Search over pressure for a target mean nearest-neighbour distance of KF (rock salt)

Calculations with r2SCAN in GPAW 26.7.0 are used to find the pressure at which the mean nearest-neighbour distance of KF (rock salt) comes to 2.6551 Å, within 0.0090 Å. Runs are possible at 0, 4, 8 and 12 GPa and at no other settings.

A first run was made at 8 GPa, giving 2.5249 Å. Because pressure usually brings the atoms closer together, a value that is too low indicates on which side the next setting should lie. The run is therefore made with 4 GPa. It gives 2.5812 Å. Drawing a straight line through the last two results gives about -1.3 GPa for the target. At 0 GPa, the nearest setting available, 2.6554 Å was found. The tolerance is met, so the search is ended here.